Strain along [100] under uniaxial stress as a control on the minimum direct gap of Na2SO4 (Fddd)

At which strain along [100] under uniaxial stress would the minimum direct gap of Na2SO4 (Fddd) come to 5.168 eV, within 0.006 eV? We answered this with LDA runs in GPAW. Only the settings 0, +1, +2 and +3 % were accessible to the calculations.

The first run, at +1 %, gave 5.252 eV. The result exceeded the target. To find the direction, a second run followed at 0 %, which gave 5.291 eV.

A straight line through the last two runs reached the target at about +3.2 %. The nearest available setting was +3 %, which gave 5.169 eV. This met the target of 5.168 eV within the tolerance after three runs in total.